The minimum direct gap of SrCl2 (fluorite) should reach 4.77 eV within 0.02 eV. The biaxial strain in the (001) plane is varied to find the point. Method: LDA, program: ABINIT 10.8.3. The available settings are -4.5, -3, -1.5 and 0 %. No others can be run.

The search starts at 0 %, which gives 5.10 eV.

An extreme setting was used for the first run. The value it gave was too high. The search can only move one way from there. −3 % came next. It gave 4.91 eV.

Drawing a straight line through the two latest runs points to about −5.2 %. So the next run is at −4.5 %, which gives 4.77 eV.

This is within the tolerance. The search ends here.